A crystal with a minimum direct gap of 1.11 eV, within 0.04 eV, was sought among 9 crystals of space group P4mm. The minimum direct gap was calculated for one candidate after another with PBE in CP2K 2026.2. The crystal structures had been relaxed with PBE+D3(BJ) before these calculations were made. The mean atomic mass is already known for every candidate and is listed below:

```json
[
  {"candidate": "CaZrI2O2", "mean atomic mass (u)": 69.52},
  {"candidate": "ZrPbI2O2", "mean atomic mass (u)": 97.37},
  {"candidate": "CdSnO2", "mean atomic mass (u)": 65.78},
  {"candidate": "NaNbSb2O6", "mean atomic mass (u)": 45.54},
  {"candidate": "SrZrI2O2", "mean atomic mass (u)": 77.44},
  {"candidate": "KNbSb2O6", "mean atomic mass (u)": 47.15},
  {"candidate": "LiNbSb2O6", "mean atomic mass (u)": 43.94},
  {"candidate": "ZnSnO2", "mean atomic mass (u)": 54.02},
  {"candidate": "BaZrI2O2", "mean atomic mass (u)": 85.73}
]
```

Among crystals of space group P4mm, earlier results indicate that the minimum direct gap is mostly larger where the mean atomic mass is higher. This served as a guide in the search.

A value of 1.22 eV was obtained for NaNbSb2O6, the first candidate. To bring the result down, LiNbSb2O6 was taken next, as its mean atomic mass of 43.94 u is lower. It gave 1.11 eV. The target of 1.11 eV is met within the tolerance, so this crystal is the one that was sought.